Finding a crystal with a given formation energy among crystals that contain tin

Using PET-OMat-S in UPET 0.3.1, I calculate the formation energy of 12 crystals that contain tin one at a time until one reaches 0.3151 eV/atom within 0.0300 eV/atom.

The mean nearest-neighbour distance of each candidate is known from earlier calculations and is listed below.

| candidate | structure | mean nearest-neighbour distance (Å) |
|---|---|---|
| Si2Ge3Sn2C | Amm2 | 2.2725 |
| Ru2SiSn | P-6m2 | 2.5934 |
| Si3Sn2C5 | P3m1 | 1.9619 |
| Ge3Sn | P-3m1 | 2.5420 |
| GeSn6C | Cm | 2.4784 |
| Ge7Sn8C | F-43m | 2.5528 |
| CoCu2Sn | Pmmn | 2.5837 |
| PdSn | CsCl type | 2.9139 |
| CdSn4Te2S3 | R3m | 2.9134 |
| KLaSn2Se6 | P4/mmm | 2.8859 |
| Si2GeSnC2 | Imm2 | 2.0745 |
| Mg8SiGe2Sn | I4/mmm | 2.7879 |

In earlier results for crystals that contain tin, the formation energy mostly went down when the mean nearest-neighbour distance went up. This guides the search.

1. The search begins with Ru2SiSn. Its formation energy is -0.0104 eV/atom.
2. Too low, so I move to a smaller mean nearest-neighbour distance and pick Si2Ge3Sn2C (2.2725 Å). The result is 0.3278 eV/atom.

This is the crystal I was looking for, so the search ends here.